# Screening crystals of space group Pmm2 for a target maximum zone-centre phonon frequency without LO shift

Target: a maximum zone-centre phonon frequency without LO shift of 269.55 cm⁻¹, within 6.00 cm⁻¹, among 9 crystals of space group Pmm2. Each candidate is calculated separately with PET-OMat-S in UPET 0.3.1. Known mean atomic mass for all candidates:

| candidate | mean atomic mass (u) |
|---|---|
| Ta3Mn3Sb2 | 119 |
| FeCoNiPt | 92 |
| Co5CuSn2 | 74 |
| KHf2BiO6 | 70 |
| CoCu5AgPt | 85 |
| FeCoNi2 | 58 |
| Zr2HfNbSi4 | 71 |
| CdSnSeS | 86 |
| CuIrW2 | 156 |

Among crystals of space group Pmm2, a higher mean atomic mass has mostly gone with a lower maximum zone-centre phonon frequency without LO shift in earlier results, so the search uses that as a guide.

FeCoNi2 goes first and comes out at 276.76 cm⁻¹. That's too high, so next is a crystal with a higher mean atomic mass: KHf2BiO6, at 70 u. It gives 736.44 cm⁻¹. Against the rule of thumb, KHf2BiO6 moved away from the target. Mean atomic mass is a guide, not the whole story. A crystal with a higher mean atomic mass was needed after this high value, and Ta3Mn3Sb2, at 119 u, was calculated, giving 270.25 cm⁻¹. So this crystal is the one, and no further candidates need checking.